Searching crystals that contain tin for a target volume per atom

The goal is a volume per atom of 31.2 Å³, within 0.3 Å³, found among 9 crystals that contain tin. The volume per atom of each candidate is calculated in turn with rVV10 in VASP.

The mean atomic mass of each candidate is known in advance and listed here.

| candidate | mean atomic mass (u) |
|---|---|
| Ge7SnTe4 (Cm) | 94.8 |
| PtSn3Te8 (P-3m1) | 131.0 |
| MoSn3Se8 (P-6m2) | 90.3 |
| Ge2Sn (I-4m2) | 88.0 |
| WSnTeS3 (P2_1/m) | 87.7 |
| Sn4TeS7 (P3m1) | 68.9 |
| GeSnS2 (Pmn2_1) | 63.9 |
| GeSnTe2 (Pmn2_1) | 111.6 |
| CdSnSe2 (P4/mmm) | 97.3 |

We can use a trend seen before in crystals that contain tin: a higher mean atomic mass mostly comes with a larger volume per atom. It points to the next candidate. The first candidate is CdSnSe2. Its volume per atom comes out at 26.3 Å³. The value falls short, so we pick PtSn3Te8, with a higher mean atomic mass of 131.0 u. Its result is 31.1 Å³. Found it after two runs. The search ends.